# Which of the crystals that contain copper has the wanted longitudinal speed of sound?

Among 12 crystals that contain copper, we look for one with a longitudinal speed of sound of 3.64 km/s, within 0.08 km/s. The longitudinal speed of sound is calculated with PET-OMAD-S using UPET, for one candidate after another. For each candidate we already know the mean atomic mass, as the following table shows.

| candidate | structure | mean atomic mass (u) |
|---|---|---|
| Al3Cu | P-3m1 | 36 |
| Ga4Cu2P2Se3S | C2 | 61 |
| CuAgAu4Sn6 | R3 | 139 |
| Cu3PS4 | P2_1 | 44 |
| ZnCu2GeS4 | I-42m | 49 |
| NiCu3 | Cu3Au type | 62 |
| HfAlCu2 | Heusler | 83 |
| In7CuAu4 | P-43m | 138 |
| NiCu3 | P-6m2 | 62 |
| InCuAg2 | P-6m2 | 99 |
| Cu2HgPbSeS3 | Cm | 89 |
| CuAg | P4/mmm | 86 |

In earlier results for crystals that contain copper, the mean atomic mass and the longitudinal speed of sound have mostly moved in opposite directions, so that a higher mean atomic mass usually means a lower longitudinal speed of sound. We follow this pattern when choosing the next candidate.

The search starts with ZnCu2GeS4, which gives 5.30 km/s. Too high. Cu2HgPbSeS3, with a higher mean atomic mass of 89 u, comes next. It yields 3.64 km/s. Since the result lies within the tolerance of the target, this is the crystal we were searching for.